# Finding the biaxial strain in its plane that gives NbSnTe2Se2 (single layer) a set mean nearest-neighbour distance

Using PBE in VASP, we searched for the biaxial strain in its plane giving a mean nearest-neighbour distance of 2.703 Å for NbSnTe2Se2 (single layer), to within 0.001 Å. Runs were possible only at 0, +1.2, +2.4 and +4.8 %.

The first run, at 0 %, gave 2.697 Å. The result so far was too low. It is known that stretching a crystal usually moves its atoms apart, so +1.2 % was chosen next and gave 2.703 Å. This met the target of 2.703 Å within the tolerance after two runs in total.